This study searches among 10 crystals that contain titanium for one with a density of 5.800 g/cm³, to within 0.200 g/cm³, calculating candidates one by one with PBEsol in VASP.

Each candidate's mean atomic mass, which is already available, is given in the table below.

```
candidate	mean atomic mass (u)
TiMnRh2 (Heusler)	77
Ti3SnC2 (P6_3/mmc)	48
Ti8CN3 (C222)	36
HfTi3Be4Si4 (P2/m)	39
Hf2TiNbO8 (P-42m)	52
TiTaW2 (Cmm2)	149
KTiBiO4 (P4/nmm)	51
ZrHfTiSnO8 (C222)	47
Ti2SeS (Imm2)	52
TiTaNb2Si4 (Pmm2)	66
```

The search is guided by a trend seen in earlier results for crystals that contain titanium, where a higher mean atomic mass mostly comes with a higher density.

The search starts with KTiBiO4. Its calculated density is 6.187 g/cm³. Since the last result is too high, ZrHfTiSnO8 is chosen next for its lower mean atomic mass of 47 u. The calculation gives 5.859 g/cm³. This crystal is therefore the one that was looked for, and the search ends here.